At which share of Pt replaced by Pd does the mean nearest-neighbour distance of PtAs2 (Pa-3) come to 2.4545 Å, to within 0.0004 Å? This is answered here by PBEsol calculations using Quantum ESPRESSO 7.5. Runs are limited to the following settings: 0, 25, 50, 75 and 100 %.

Starting at 0 %, the calculation yields 2.4516 Å.

The first run was made at an extreme of the available settings, and the value obtained was too low. Only the settings on one side therefore remain, and 50 % is taken next. It gives 2.4545 Å.

Accordingly, 50 % is the setting sought, with a value of 2.4545 Å.